A target maximum zone-centre phonon frequency without LO shift among crystals that contain scandium

Among 14 crystals that contain scandium, we looked for one with a maximum zone-centre phonon frequency without LO shift of 385.96 cm⁻¹, allowing 10.00 cm⁻¹, and evaluated the candidates one by one with PBE+D3(BJ) in the unnamed code. Earlier calculations provide the mean nearest-neighbour distance for the candidates, as summarised in the table.

```
candidate,structure,mean nearest-neighbour distance (Å)
Sc2Br3Cl3,R3,2.551
ScSbTe2Se,R3m,2.858
ScNbS4,P-6m2,2.498
ScBiTe2Se,R3m,2.892
ScNbSe4,P-6m2,2.647
ScAgO2,P4/mmm,2.174
ScGaTe3,P3m1,2.747
ScAlTe3,P3m1,2.746
Sc3SbTe3Se3,Pm,2.736
Sc2I3Br3,R3,2.738
ScCl3,R-3,2.490
ScSbTe3,P3m1,2.834
ScInCS,P3m1,2.213
Sc2Br3F3,R3,2.281
```

Earlier results for crystals that contain scandium show that those with a larger mean nearest-neighbour distance mostly have a lower maximum zone-centre phonon frequency without LO shift, which guides the choice among these candidates.

We started with ScAgO2, which gives 529.02 cm⁻¹.

The result exceeds the target, so the next choice was ScCl3, with its larger mean nearest-neighbour distance of 2.490 Å. It gives 349.87 cm⁻¹.

Since the result is too low, we chose Sc2Br3F3, whose mean nearest-neighbour distance is smaller at 2.281 Å, and obtained 391.66 cm⁻¹.

With this the target of 385.96 cm⁻¹ is met within the tolerance, and this crystal is the answer.